There are 11 candidates, all films with (110) faces that contain vanadium. The goal is a surface energy of 2.563 J/m², with a tolerance of 0.090 J/m². Calculations use PBEsol in Quantum ESPRESSO 7.5, one crystal at a time. Known values of the mean nearest-neighbour distance, from earlier calculations, are as follows:

| candidate | crystal structure | film | mean nearest-neighbour distance (Å) |
|---|---|---|---|
| VGaS4(110) | Cmcm | 16.9 Å | 2.158 |
| VNiSi(110) | half-Heusler | 9.6 Å | 2.298 |
| ScVAl2(110) | Pmmm | 6.9 Å | 2.626 |
| V2MnFe(110) | P4/mmm | 8.0 Å | 2.367 |
| LiVF4(110) | I4_1/a | 6.9 Å | 1.920 |
| TiTaVC3(110) | I4mm | 4.3 Å | 2.057 |
| TiVSi4(110) | F222 | 4.0 Å | 2.482 |
| VZn2Au(110) | P4/mmm | 3.9 Å | 2.566 |
| V2FeRu(110) | P4/mmm | 8.3 Å | 2.413 |
| V2Zn2O7(110) | C2/m | 5.0 Å | 1.765 |
| VCrO4(110) | Cmcm | 4.6 Å | 1.806 |

For films with (110) faces that contain vanadium, mean nearest-neighbour distance and surface energy tend to rise together. Earlier results show a larger mean nearest-neighbour distance mostly paired with a higher surface energy. This steers the choice.

V2MnFe(110) is calculated first. It gives 3.021 J/m².

Too high. VGaS4(110), with a smaller mean nearest-neighbour distance of 2.158 Å, comes next. It yields 0.829 J/m².

By a linear estimate, the target lies near a mean nearest-neighbour distance of 2.323 Å. The next candidate is VNiSi(110) (2.298 Å), the closest left. It gives 2.182 J/m².

The search is complete, with three runs made in total. It did not find the wanted crystal. Its mean nearest-neighbour distance should be between 2.298 Å and 2.367 Å, judging by the results and the search rule. The untried candidates all lie outside that range. VNiSi(110)'s result of 2.182 J/m² was the closest.